## Candidates among crystals with the zinc-blende structure for a required mean nearest-neighbour distance

Among 8 crystals with the zinc-blende structure, a crystal with a mean nearest-neighbour distance of 2.341 Å (tolerance 0.030 Å) is sought. Candidates are calculated one after the other with r2SCAN using the unnamed code. The candidates are listed below together with their known mean atomic mass.

| candidate | mean atomic mass (u) |
|---|---|
| CuCl | 49.5 |
| CuI | 95.2 |
| GaBi | 139.4 |
| ZnN | 39.7 |
| CuBr | 71.7 |
| CoN | 36.5 |
| PtSi | 111.6 |
| RuSi | 64.6 |

Earlier results for crystals with the zinc-blende structure show that a higher mean atomic mass mostly goes with a larger mean nearest-neighbour distance. This is used to guide the choice of candidates.

The search is begun with ZnN, for which 1.959 Å is obtained. The value falls short of the target. Next, CuI is chosen for its higher mean atomic mass (95.2 u), and 2.608 Å is obtained. By a straight line through the last two points, the target lies near a mean atomic mass of 72.4 u. CuBr, with 71.7 u, comes closest and gives 2.449 Å. A straight line through the last two results puts the target at a mean atomic mass of about 55.7 u. Of the remaining candidates, CuCl comes nearest (49.5 u) and gives 2.320 Å. The search is ended here, since this crystal is the one sought. It was found after four runs.